I looked for the share of Fe replaced by Pt at which FeNi (P4/mmm) has a density of 10.9 g/cm³, allowing 0.4 g/cm³ either way, and used PBEsol in the unnamed plane-wave code for every run. The available settings are 0, 25, 50, 75 and 100 %. No runs are possible between or beyond these values.

My first run was at 75 %. It gave 14.6 g/cm³. The value is too high, and one run alone does not show the direction. A second run at 25 % gave 10.9 g/cm³. Since this lies within the tolerance, no further runs were needed. The search took two runs in total.